### A search over the biaxial strain in the (100) plane for a target minimum direct gap of Cd4HgSe5 (I-4m2)

This search targets a minimum direct gap of 0.42 eV (within 0.01 eV) for Cd4HgSe5 (I-4m2) by varying the biaxial strain in the (100) plane. All runs use r2SCAN+rVV10 in VASP 6.6.1. The geometries come from an earlier relaxation with r2SCAN, not from the method used for the properties. I could only run calculations at 0, +1, +2 and +3 %, so the answer is restricted to these settings.

The initial run at 0 % gives a value of 0.58 eV.

I began at an extreme of the setting range and obtained a value above the target. That left settings on one side only, and I continued with +1 %, which yielded 0.50 eV.

From a linear estimate based on the last two runs, I expect the target near +2.0 %. I run the closest available setting, +2 %, and obtain 0.42 eV.

This is close enough to 0.42 eV to meet the tolerance, and I stopped there.